Task: find the biaxial strain in the (010) plane at which ZrTi3Si3Ge (Pm) has a strain normal to the plane of -1.13 % (tolerance 0.10 %). Method: PET-OMAD-S, in UPET. Runs can be made only at -1.5, -0.75, +0.75 and +1.5 %.

The first run is at -0.75 % and gives 0.56 %. The value is too high. Given that a crystal that is stretched in a plane usually gets thinner across it, the appropriate next setting is +0.75 %. The run with +0.75 % gives -0.55 %. A straight line through the last two runs reaches the target at about +1.53 %. The nearest available setting is +1.5 %, which gives -1.10 %. That meets the target of -1.13 % within the tolerance, so no further run is needed.